Searching among films that contain iron for a given density of states near the Fermi level

Our task is to find, among 10 films that contain iron, a crystal whose density of states near the Fermi level equals 1.092 states/eV per atom within 0.020 states/eV per atom. Calculations with PBEsol in Quantum ESPRESSO 7.5 are carried out for one candidate at a time. Earlier work has established the mean nearest-neighbour distance of all candidates. The values are as follows.

```
candidate      crystal structure                    film  mean nearest-neighbour distance (Å)
FeCo2WP2(100)             Pmn2_1                   7.2 Å                                 2.23
Be2Fe(10-10)            P6_3/mmc                   3.6 Å                                 2.13
TiFeRu2(110)                   –  9 Å, Fe at the surface                                 2.51
FeCoNi2(110)                Pmmm                   6.0 Å                                 2.40
FeCoP(001)                  Pnma                  12.9 Å                                 2.16
FeCu(11-20)                 R-3m                   4.9 Å                                 2.38
Fe2Ni(110)                  Cmme                   5.8 Å                                 2.35
MnFe2Ni3(110)               Pmmm                   4.0 Å                                 2.37
FePt(110)                 P4/mmm                   7.6 Å                                 2.61
Fe3Sn(0001)             P6_3/mmc                   4.3 Å                                 2.46
```

Earlier results for films that contain iron show that those with a larger mean nearest-neighbour distance mostly have a higher density of states near the Fermi level as well. This guides the choice of the next candidate. The first calculation, for FeCu(11-20), yields a density of states near the Fermi level of 0.899 states/eV per atom. As the result is too low, we proceed to TiFeRu2(110), whose mean nearest-neighbour distance of 2.51 Å is larger. The calculation gives 0.784 states/eV per atom. For TiFeRu2(110), the value moved away from the target rather than toward it. The mean nearest-neighbour distance is therefore not the only factor, and the search goes on. As the result is too low, we proceed to FePt(110), whose mean nearest-neighbour distance of 2.61 Å is larger. The calculation gives 1.094 states/eV per atom. The result matches the target of 1.092 states/eV per atom within the tolerance, so this is the crystal we were looking for.